# The density of states near the Fermi level of ScNi (CsCl type) and the share of Sc replaced by Al needed to hit the target

My goal was a density of states near the Fermi level of 0.53 states/eV per atom for ScNi (CsCl type), within 0.01 states/eV per atom, by adjusting the share of Sc replaced by Al. I did the calculations in CP2K 2026.2 at the LDA level. The atomic positions and cells were taken from a prior PBEsol relaxation. The settings available to me are 0, 33.3, 66.7 and 100 %, and nothing in between.

I started at 0 % and got 0.70 states/eV per atom.

The value from my first run was too high, and that run had used the last setting available in that direction. That left one side only, so I tried 33.3 % and got 0.65 states/eV per atom.

The last step went the right way but not far enough, so I went on to 100 %. It gave 0.44 states/eV per atom.

The last two runs, joined by a straight line, point to about 71 %. I went with 66.7 %, the closest I could do, which gave 0.53 states/eV per atom.

This meets the target of 0.53 states/eV per atom within the tolerance, and I ended the search after four runs.